Among 12 crystals of three elements, we look for one with a band gap of 11.40 eV, to within 0.40 eV. Each candidate is calculated in turn with G0W0@PBEsol, using VASP 6.6.1. The crystal structures were relaxed beforehand with PBEsol. The table below lists the known mean atomic mass of each candidate.

```
candidate         structure  mean atomic mass (u)
Ca2ZnN2              I4/mmm                    35
GaBP2                 P-4m2                    36
KMgF3      cubic perovskite                    24
Zr2HfO6                  C2                    51
CsPbF3     cubic perovskite                    79
CsPbBr3    cubic perovskite                   116
TaFeSb         half-Heusler                   120
LiHF2                  R-3m                    11
Li2BrCl                P3m1                    32
MgZn2O3                P3m1                    34
Rb2PdCl6              Fm-3m                    54
CaSnO3     cubic perovskite                    41
```

In earlier results for crystals of three elements, the mean atomic mass and the band gap mostly move in opposite directions: a higher mean atomic mass tends to come with a smaller band gap. This informs which candidate we take.

For MgZn2O3, the first candidate, the band gap is 2.75 eV. Since the value is too low, we pick a candidate with a lower mean atomic mass. That is KMgF3, at 24 u, which yields 11.44 eV. The search is complete after two runs, since this crystal meets the requirement.